# Finding a target Debye temperature among crystals that contain calcium

Calculations with PET-MAD-S 1.6 in UPET are used to identify which of 11 crystals that contain calcium has a Debye temperature of 333.1 K, to within 10.0 K. They are done one candidate at a time.

The volume per atom of each candidate is known from earlier calculations and is listed in the following table.

| candidate | structure | volume per atom (Å³) |
|---|---|---|
| CaTe | rock salt | 32.555 |
| CaMgNF | I-4m2 | 13.352 |
| CaPbF4 | R-3m | 15.452 |
| Ca2AuN | R3m | 20.107 |
| Ca2ZnBi2 | Ibam | 29.861 |
| SrCa2F6 | I4/mmm | 14.390 |
| Ca3Hf3Ge2C2 | P-4m2 | 19.499 |
| CaPd | CsCl type | 21.450 |
| CaHgBi | half-Heusler | 30.696 |
| Ca4TeSe3 | Pm-3m | 27.845 |
| CaLa2Se4 | I-42d | 26.574 |

The choice is guided by earlier results for crystals that contain calcium, which show that those with a larger volume per atom mostly have a lower Debye temperature.

For SrCa2F6, taken first, the result is 457.3 K. Since the value lies above the target, Ca2AuN follows, with its larger volume per atom of 20.107 Å³. It yields 279.9 K. From the last two results, a linear estimate places the target near a volume per atom of 18.393 Å³. Ca3Hf3Ge2C2, with 19.499 Å³, is the nearest candidate left and gives 362.5 K. In total, three runs were carried out. Their results, like the rule used to choose candidates, indicate that the wanted crystal should have a volume per atom between 19.499 Å³ and 20.107 Å³. Since no untried candidate lies within these bounds, the search stops at this point. The nearest value obtained was 362.5 K, for Ca3Hf3Ge2C2.